**GaAlP2 (P-4m2): locating the thickness of a film with (100) faces that yields a chosen band gap**

For GaAlP2 (P-4m2), the thickness of a film with (100) faces is sought at which the band gap equals 0.34 eV to within 0.03 eV. The band gap is calculated with LDA using CP2K 2026.2. Only the settings 5.8, 9.6, 13.4 and 17.3 Å were available for the calculations.

The series began at 13.4 Å, with a result of 0.84 eV. As the value is too high and the direction is not yet known, a second point was calculated at 5.8 Å. The result was 0.33 eV. This result falls within the accepted tolerance around the target of 0.34 eV. No further setting was tested.